What strain along [11-20] under uniaxial stress brings the band gap of ZrS2 (CdI2 type) to 1.699 eV, within 0.009 eV? This was settled by calculations with HSE06@PBE, using GPAW 26.7.0. All structures used here had first been relaxed with rev-vdW-DF2. The answer has to be looked for among -2.4, -1.6, -0.8 and 0 %, since runs are possible at these settings only.

First, a run at 0 % was made, giving 1.780 eV.
Since the first run already used an extreme setting and its value came out too high, the search could only continue in one direction. The next run was made at −1.6 %, which gave 1.648 eV.
A straight line through the last two runs reaches the target at about −0.98 %. The nearest available setting, −0.8 %, was run next and gave 1.700 eV.
The tolerance is met by this value, so the search was concluded.